At which strain along [0001] under uniaxial stress does the mean nearest-neighbour distance of Zn3CdTe4 (P3m1) reach 2.714 Å, within 0.001 Å? I answer this question with calculations using SevenNet-l3i5 in SevenNet. The available data are limited to the settings 0, +0.5, +1 and +1.5 %.

The first run, at 0 %, gives 2.710 Å. It is known that stretching a crystal usually moves its atoms apart. With the current value too low, this points me towards +0.5 %, where the result is 2.714 Å. The result falls within the tolerance, and two runs were enough to reach it.